## Finding the pressure that gives AlGa2In3N6 (Cm) the wanted band gap

At which pressure does the band gap of AlGa2In3N6 (Cm) reach 1.612 eV, within 0.030 eV? To answer this I ran calculations with HSE06@PBE in GPAW 26.7.0. For the structures themselves, I relied on an earlier relaxation with PBE. The calculations can only be carried out at 0, 4, 8 and 12 GPa, so the answer is limited to these settings.

The first run, at 0 GPa, gave 1.538 eV.

4 GPa was tried next, because the first run, made at the end of the range of settings, gave a value that was too low and left candidates on one side only. It gave 1.669 eV.

The target of 1.612 eV falls between the results for the neighbouring settings 0 GPa and 4 GPa. Since neither result is within the tolerance, no setting qualifies. The best available is 4 GPa, with 1.669 eV, and a linear estimate between the two results gives about 2.3 GPa.